Finding the biaxial strain in its plane that gives Bi2S3 (single layer) a chosen effective hole mass

Our target is an effective hole mass of 0.972 mₑ for Bi2S3 (single layer), with a tolerance of 0.010 mₑ. The setting we vary is the biaxial strain in its plane, and each run uses r2SCAN in GPAW. The workflow can run calculations only at -2, -1, 0, +1 and +2 %.

Our first setting is +1 %. The result is 1.030 mₑ.
The result lies above the target. A second run at +2 % is needed to find the direction, and it gives 1.077 mₑ.
From a straight line through the last two points, the target should lie near −0.2 %. The nearest setting we can use is 0 %, and it gives 0.979 mₑ.
The result is within the tolerance, which ends the search.